**Matching a prescribed minimum direct gap within a set of crystals of three elements**

The question is which of 13 crystals of three elements has a minimum direct gap of 2.05 eV, within 0.10 eV. I calculate the minimum direct gap for one candidate at a time with MS2 in GPAW 26.7.0. Before these calculations, I had relaxed the crystal structures with HSE06. I use the known mean atomic mass of each candidate, given in this table:

| candidate | structure | mean atomic mass (u) |
|---|---|---|
| LuYN2 | P-3m1 | 73 |
| TiSiO4 | I-4m2 | 23 |
| KTaO3 | Cmmm | 54 |
| TiSnO4 | I-4m2 | 38 |
| NaGaO2 | R-3m | 31 |
| NaAlTe2 | I-42d | 76 |
| AlAgSe2 | I-42d | 73 |
| KTaO3 | R-3 | 54 |
| KTaO3 | cubic perovskite | 54 |
| TiGeO4 | I-4m2 | 31 |
| CdGeP2 | I-42d | 62 |
| GeSnSe4 | I-4 | 85 |
| KGaO2 | R-3m | 35 |

Earlier results for crystals of three elements show that those with a higher mean atomic mass mostly have a smaller minimum direct gap. I use this to guide the choice of the next candidate.

I begin with KTaO3 (R-3) and obtain a minimum direct gap of 4.89 eV. The last value is too high. I continue with GeSnSe4, whose mean atomic mass of 85 u is higher, and get 1.98 eV. The result is close enough to 2.05 eV, so this crystal is my answer.